**Finding the share of W replaced by Ta that gives HfWN2 (P-6) a chosen volume per atom**

This search looks for the share of W replaced by Ta that gives HfWN2 (P-6) a volume per atom of 11.606 Å³, to within 0.020 Å³. Each run is a PBE calculation in VASP 6.6.1. The possible settings are 0, 33.3, 66.7 and 100 %. Values between them were not calculated.

At 33.3 %, the first result is 11.742 Å³.
This is too high. One run does not show which way to go. A second run is made at 66.7 %. It gives 11.905 Å³.
A linear estimate from the last two runs puts the target near 5 %. The closest setting is 0 %, which gives 11.615 Å³.
This is within the tolerance, and the search ended.